Search for a target volume per atom among crystals of two elements

The volume per atom of 10 crystals of two elements is calculated one candidate after another with SevenNet-0+D3(BJ) in SevenNet, until one is within 0.3 Å³ of 11.4 Å³.

Known values of mean atomic mass for each candidate are given in the table.

| candidate | mean atomic mass (u) |
|---|---|
| SrH2 (fluorite) | 30 |
| ZnS (R3m) | 49 |
| SiC (zinc blende) | 20 |
| SnO (Pmn2_1) | 67 |
| TeO2 (Pbca) | 53 |
| TaN (I4_1md) | 97 |
| TiO2 (I4_1/amd) | 27 |
| BaO2 (Pnma) | 56 |
| Ta2O5 (I4/mmm) | 63 |
| Bi2S3 (Pnma) | 103 |

The choice was guided by earlier results for crystals of two elements, in which a higher mean atomic mass mostly comes with a larger volume per atom.

Starting with Ta2O5, the calculated volume per atom is 19.1 Å³. Because the result is too high, SiC is calculated next, as its mean atomic mass of 20 u is lower. It gives 10.3 Å³. From the last two results, a linear estimate gives roughly 25 u for the mean atomic mass. The candidate left that comes nearest is TiO2 (27 u). It gives 11.5 Å³. This is the crystal being searched for, and the search ends after three runs.